**Candidates from crystals of four elements with a target effective electron mass**

One candidate at a time, the effective electron mass of 11 crystals of four elements is calculated with PBEsol in GPAW until one comes to 0.473 mₑ, within 0.020 mₑ.

Earlier calculations give the minimum direct gap of each candidate:

```json
[
  {"candidate": "Al6Sb3As2P", "structure": "Cm", "minimum direct gap (eV)": 0.415},
  {"candidate": "Sr3ZrHf2O9", "structure": "P4/mmm", "minimum direct gap (eV)": 3.711},
  {"candidate": "AlGa3Ag4Te8", "structure": "C2", "minimum direct gap (eV)": 0.427},
  {"candidate": "PbSbAsO6", "structure": "P312", "minimum direct gap (eV)": 2.398},
  {"candidate": "NaSr2IO6", "structure": "Fm-3m", "minimum direct gap (eV)": 2.576},
  {"candidate": "Sc3AlInN5", "structure": "Cm", "minimum direct gap (eV)": 1.536},
  {"candidate": "BaAgTeF", "structure": "P4/nmm", "minimum direct gap (eV)": 1.531},
  {"candidate": "SrCdS2O8", "structure": "Amm2", "minimum direct gap (eV)": 3.361},
  {"candidate": "GaAgSeS", "structure": "I2_12_12_1", "minimum direct gap (eV)": 0.553},
  {"candidate": "Zn6CdHgS8", "structure": "P3m1", "minimum direct gap (eV)": 0.836},
  {"candidate": "TaPb2BiO6", "structure": "Amm2", "minimum direct gap (eV)": 1.773}
]
```

The choice follows a trend seen in earlier results for crystals of four elements: where the minimum direct gap is larger, the effective electron mass is mostly larger.

1. The search starts with BaAgTeF, which gives 0.247 mₑ.
2. Too low. The next choice is NaSr2IO6, whose minimum direct gap is larger at 2.576 eV. It yields 0.471 mₑ.

This is the crystal sought, and the search ends.